The question is at which share of In replaced by Ti the lattice parameter a of In2O3 (R-3c) reaches 5.3540 Å, within 0.0300 Å. I answered it with calculations using SevenNet-0 in SevenNet. As for the grid, it covers 0, 25, 50, 75 and 100 % and nothing in between, since no other settings could be run.

I began at 100 % and got 5.0952 Å. With the first run at the end of the range already too low, the search could only move one way. Running 75 % gave 5.2957 Å. Since the change was in the right direction but too small, 50 % comes next, with 5.4276 Å. Neither 50 % nor 75 % gets within tolerance, although 5.3540 Å lies between their results and no setting sits between them. Best of the two is 75 % with 5.2957 Å. Linear interpolation suggests the target corresponds to about 64 %.